## Finding the number of layers that gives WSe2 (P6_3/mmc) a target electron affinity

We search for the number of layers that sets the electron affinity of WSe2 (P6_3/mmc) to 3.980 eV within 0.020 eV. Each run uses LDA in GPAW. Structural relaxation preceded these calculations and used rev-vdW-DF2. Calculations are available only at 1, 2, 3 and 5 layers.

We start at 5 layers. This gives 4.124 eV. The first run used a setting at one end of the range and gave a value that is too high. Only settings on one side remain. The next run therefore uses 2 layers, which gives 3.970 eV. This agrees with the target within the tolerance, and the search ends.